**The biaxial strain in the (0001) plane at which GaAlP2 (P3m1) reaches the wanted strain normal to the plane**

You wanted to know what biaxial strain in the (0001) plane brings the strain normal to the plane of GaAlP2 (P3m1) to 0.49 %, give or take 0.10 %. I ran LDA calculations in GPAW to find out. Bear in mind that the only settings available for runs are -2, -1, +1 and +2 %.

At +2 %, the starting point, the result was -0.93 %. Because a crystal that is stretched in a plane usually gets thinner across it, a value that is too low tells you which side of the range to search. I therefore went to +1 % and got -0.47 %. Drawing a straight line through the last two results gives about -1.1 % for the target. The closest setting I could use was -1 %, and there the result was 0.50 %. That falls within the tolerance, so no further runs were needed.

In case it's useful, here is the full set of runs, in the order they were done.

| strain (%) | normal strain (%) |
|---|---|
| 2 | -0.93 |
| 1 | -0.47 |
| -1 | 0.50 |